## Which crystal fits? A target shear modulus among crystals of space group Pm that contain sulfur

The task is to find a crystal among 11 crystals of space group Pm that contain sulfur whose shear modulus is 10.7 GPa. A deviation of 0.9 GPa is allowed. We calculate one candidate after another with MACE-MPA-0 in MACE 0.3.16. The table below lists the formation energy of each candidate from earlier calculations.

| candidate | formation energy (eV/atom) |
|---|---|
| Ca4ZrHf3S12 | -1.752 |
| ZnSnS2 | -0.510 |
| MgZnCd2S3O | -1.000 |
| SnPbTeS | -0.383 |
| Cs2Y2S3O | -2.016 |
| Ca4Zr3HfS12 | -1.738 |
| Zr3HfS8 | -1.494 |
| Mg6Cd2Hg2TeSeS8 | -0.940 |
| Mg2Sn2SeS3 | -0.837 |
| ZrHfTi2S8 | -1.308 |
| Mg2ZnCdS4 | -1.068 |

The choice is guided by earlier results for crystals of space group Pm that contain sulfur. In those, the formation energy and the shear modulus mostly move in opposite directions. A higher formation energy therefore points to a lower shear modulus.

1. We start with Cs2Y2S3O. The result is 22.0 GPa.
2. The last result is too high. We therefore try ZrHfTi2S8, whose formation energy of -1.308 eV/atom is higher. This gives 33.1 GPa.
3. The value for ZrHfTi2S8 is further from the target than before. The formation energy alone does not decide the outcome. We keep searching. We are above the target. Next is SnPbTeS, with a higher formation energy of -0.383 eV/atom. Its result is 11.2 GPa.

With 11.2 GPa, SnPbTeS hits the target. The search ends after three runs.